## Selection of crystals of space group P4mm by density

The objective is to find, among 14 crystals of space group P4mm, a crystal whose density is 9.6 g/cm³ within 0.3 g/cm³. Each candidate is calculated separately with r2SCAN in GPAW.

The mean atomic masses of the candidates are known beforehand and are tabulated below.

\begin{tabular}{lr}
\hline
candidate & mean atomic mass (u) \\
\hline
ScTaZnPt & 122 \\
Ti2GePbO6 & 47 \\
BaSrTi2O6 & 42 \\
MgCdCu2O4 & 41 \\
Cs2Li2Br3Cl & 69 \\
Ba2TiSnO6 & 54 \\
BaSrZrHfO6 & 59 \\
NiPtSi2 & 77 \\
YScIn2N4 & 52 \\
GaAgTeSe & 96 \\
AlCoIrW & 115 \\
Ru4BiP & 107 \\
BaTi2PbO6 & 54 \\
Sr2ZrTiO6 & 41 \\
\hline
\end{tabular}

Among crystals of space group P4mm, a higher mean atomic mass has in earlier results mostly gone with a higher density. The choice of candidates is guided accordingly.

The initial candidate is YScIn2N4, which gives 6.8 g/cm³.

To raise the result, the next crystal has a higher mean atomic mass: NiPtSi2, at 77 u. Its calculation gives 9.8 g/cm³.

This crystal matches the target of 9.6 g/cm³ within the tolerance. The search ends after two runs.